This search looks for the biaxial strain in the (0001) plane that gives ZnSiN2 (R3m) an effective hole mass of 0.564 mₑ. The tolerance is 0.006 mₑ. Each run uses PBE+D3(BJ) in VASP 6.6.1. Only -1.5, -0.75, 0, +0.75 and +1.5 % can be used. Other settings are not available for runs.

A first calculation at 0 % gives 0.575 mₑ. The value is above the target. One run does not show which way to go. So a second run is made at +0.75 %, giving 0.547 mₑ. No available setting reaches 0.564 mₑ within the tolerance. The target lies between the results of 0 % and +0.75 %, which are neighbours. Of these, 0 % is closer, at 0.575 mₑ. The line joining the two results meets the target at about +0.29 %.